This search looks for the share of K replaced by Rb that brings the density of KCl (rock salt) to 2.056 g/cm³, within 0.040 g/cm³, using PBEsol in VASP 6.6.1. We can run at 0, 25, 50, 75 and 100 %, nothing in between.

Run one is at 100 % and gives 2.867 g/cm³. Since the first run was at the end of the range and already came out too high, the search can move in one direction only. 75 % gives 2.668 g/cm³.

Not far enough yet. The next run, further along at 50 %, gives 2.464 g/cm³. The last two runs give a linear estimate of about 0 %. Nearest available: 0 %, with 2.031 g/cm³. The search ends with this run, as the result lies within the tolerance.